A series of PET-OMAD-S calculations with UPET was used to identify the strain along [110] under uniaxial stress at which the transverse strain of WSi2 (I4/mmm) comes to 0.189 %, within 0.030 %. Calculations are available only at the following settings: -2.4, -1.2, +1.2 and +2.4 %.

We began at -2.4 %, which yields 0.374 %.
It is known that a crystal that is stretched in one direction usually shrinks across it. As the value so far was too high, the search moved to +1.2 %, where the result was -0.165 %.
A straight line through the last two runs reaches the target at about -1.2 %. The nearest available setting, -1.2 %, gives 0.180 %.
This agrees with the target of 0.189 % within the tolerance, and the search ends after three runs.